**Setting the strain normal to the plane of CdS (wurtzite) by adjusting the biaxial strain in the (10-10) plane**

Here I determine the biaxial strain in the (10-10) plane at which CdS (wurtzite) reaches a strain normal to the plane of −1.23 %, within 0.20 %, by calculation with PBEsol in Quantum ESPRESSO 7.5. For the calculations, I am limited to -2, -1, +1 and +2 %.

My first calculation is at −2 %, and the result is 2.30 %.

With the value too high, I use the fact that a crystal that is stretched in a plane usually gets thinner across it and pick +1 % next. This gives −1.12 %.

I am now within the tolerance of the target and stop after two runs.